### Mean nearest-neighbour distance of GeSe (single layer) as a function of share of Se replaced by Te

The target is a mean nearest-neighbour distance of 2.5935 Å for GeSe (single layer), within 0.0060 Å. I varied the share of Se replaced by Te and calculated each setting with PBE in GPAW 26.7.0. Any run would have to use one of 0, 25, 50, 75 and 100 %.

Starting at 75 %, I got 2.6590 Å. That lies above the target. A second run at 25 % was needed to find the direction. It gives 2.5795 Å. The target is bracketed by 25 % and 75 %. A run at 50 %, between the two, gives 2.6103 Å. So there is no setting that works. 2.5935 Å lies between what 25 % and 50 % give, and they are adjacent. Both results are outside the tolerance. Of the two, 25 % is closer at 2.5795 Å. A straight-line estimate gives about 36 % for the target.